The target is a volume per atom of 10.81 Å³ for WC (WC type), within 0.03 Å³, and the setting to be found is the biaxial strain in the (0001) plane. All runs use PBEsol in the unnamed code. Runs are possible at 0, +1, +2 and +3 % and at no other setting.

We start at 0 %, which gives 10.29 Å³.

The value so far is too low. Since stretching a crystal usually gives it more volume, the next run moves to +1 %, which gives 10.46 Å³.

Drawing a straight line through the last two results gives about +3.1 % for the target. The closest setting that can be run is +3 %. It gives 10.80 Å³.

That result is close enough to 10.81 Å³, and the search stops.